The question is what strain along [0001] under uniaxial stress brings the mean nearest-neighbour distance of Ge3Sn (P6_3mc) to 2.5357 Å, give or take 0.0020 Å. It is settled by PET-OMat-S calculations in UPET. No setting other than -3, -1.5, 0, +1.5 and +3 % can be run.

The first run, at +3 %, gives 2.5734 Å. The value so far is too high. Since stretching a crystal usually moves its atoms apart, the next setting is +1.5 %, on the side this points to. It gives 2.5596 Å.

On a linear estimate the target lies at about -1.1 %. The nearest setting that can be used is -1.5 %. It gives 2.5354 Å. The result is within the tolerance. The search is complete after three runs.

Each run is listed below in the order it was done.

\begin{tabular}{lr}
\hline
strain (\%) & mean nearest-neighbour distance (Å) \\
\hline
3 & 2.5734 \\
1.5 & 2.5596 \\
-1.5 & 2.5354 \\
\hline
\end{tabular}